The task is to find which of 15 crystals that contain barium has an elastic constant C44 of 29 GPa, within 5 GPa. The elastic constant C44 is calculated for one candidate at a time with SevenNet-l3i5 in SevenNet.

Values of formation energy for each candidate, from earlier calculations, are listed below.

| candidate | structure | formation energy (eV/atom) |
|---|---|---|
| BaGeO3 | cubic perovskite | -2.0728 |
| BaTiS3 | P3m1 | -1.3177 |
| BaTaPO2 | P4/mmm | -1.9574 |
| Ba2Si | antifluorite | -0.2984 |
| BaSr2HfTi2O9 | P-3m1 | -3.1956 |
| Ba2ScTiO6 | Fm-3m | -2.9737 |
| BaTiTe3 | P3m1 | -0.8853 |
| Ba3Nb2PbO9 | P-3m1 | -2.5593 |
| Ba2SnPbO6 | P4/mmm | -1.9285 |
| BaMgGe | half-Heusler | -0.3780 |
| Ba2NbRuO6 | Fm-3m | -2.3420 |
| Ba6Na2BiSbO12 | R-3 | -2.1803 |
| Ba2TiNbO6 | Fm-3m | -2.9324 |
| BaRuBi2 | I4/mmm | -0.3494 |
| BaZrAl2O6 | P4/mmm | -2.8406 |

For crystals that contain barium, earlier results indicate that a higher formation energy mostly goes with a lower elastic constant C44. The next candidate is chosen on this basis.

For BaRuBi2, the first candidate, the calculated elastic constant C44 is 12 GPa. The result falls short of the target. The next candidate has a lower formation energy: BaTiTe3 (-0.8853 eV/atom), which gives 2 GPa. BaTiTe3 moved the result away from the target. The formation energy is evidently an incomplete guide, and the search continues. Since the value is below the target, BaTiS3 is chosen next for its lower formation energy of -1.3177 eV/atom. It yields 28 GPa. The crystal therefore matches the target, and no further candidates are needed.